I wanted to find which of 15 crystals that contain tantalum has a minimum direct gap of 3.207 eV, within 0.100 eV, calculating the minimum direct gap for one candidate at a time with PBE in Quantum ESPRESSO. The table below gives the formation energy of each candidate, taken from earlier calculations.

```
candidate         formation energy (eV/atom)
MgZrTa2O8 (Cm)                         -2.88
TaAlO4 (I4_1/a)                        -2.84
LaTaO4 (I-4m2)                         -3.12
TaNbO5 (P2/m)                          -2.74
TaNb2VO10 (P1)                         -2.59
K4TaSbO6 (P3)                          -1.85
ScTaO4 (P2_1)                          -3.15
TaNbAl2O8 (C2/m)                       -2.80
Li2TaNbS6 (R3)                         -0.96
Na6TaNbO16 (C2)                        -1.34
LuTa2AlO8 (P2)                         -3.06
TaNbAg2O6 (P4/m)                       -1.91
NaLiTaNbSe6 (R3)                       -0.74
YTaO4 (I-4m2)                          -3.21
LiTa2AgO6 (R3)                         -2.33
```

I guide the choice by a trend seen in earlier results for crystals that contain tantalum: those with a higher formation energy mostly have a smaller minimum direct gap.

I began with NaLiTaNbSe6, whose minimum direct gap I calculated as 0.668 eV. Since the value falls short of the target, I took TaNbAl2O8, whose formation energy is lower at -2.80 eV/atom. The result was 1.631 eV. The result is below the target. Next came ScTaO4, with a lower formation energy of -3.15 eV/atom, which gave 3.247 eV. This is the crystal the search was meant to find, and no further candidates need checking.